### Setting the pressure to get the target lattice parameter a for ReCl6 (R-3)

My goal was a lattice parameter a of 5.5888 Å for ReCl6 (R-3), within 0.0200 Å, by adjusting the pressure. I did the calculations in VASP 6.6.1 at the r2SCAN+rVV10 level. Of all the settings, only 0, 2, 4 and 6 GPa are open to me for runs.

Starting at 0 GPa, I got a value of 5.9298 Å. The last result was too high, and since pressure usually shortens the lattice parameters, 4 GPa was the sensible next setting. That run gave 5.6738 Å.

A linear estimate from the two latest runs gives about 5.3 GPa. The nearest available setting is 6 GPa, and there the result was 5.5989 Å. This meets the target of 5.5888 Å within the tolerance, and I ended the search after three runs.